Using Quantum ESPRESSO with PBEsol, we determined which pressure brings the maximum zone-centre phonon frequency without LO shift of Cs2PtCl6 (Fm-3m) to 336.42 cm⁻¹, allowing a deviation of 0.70 cm⁻¹. Runs are available at 0, 1, 2, 3 and 4 GPa and at no other settings.

A calculation at 0 GPa gives a value of 333.73 cm⁻¹.

Since the first run was made at an extreme setting and the value obtained was too low, the remaining settings all lie on one side. Of these, 1 GPa is the next, and it gives 336.60 cm⁻¹.

This meets the target within the tolerance, and the search is therefore complete.

Exactly 336.42 cm⁻¹ would be expected near 0.94 GPa, as estimated by interpolation between the runs.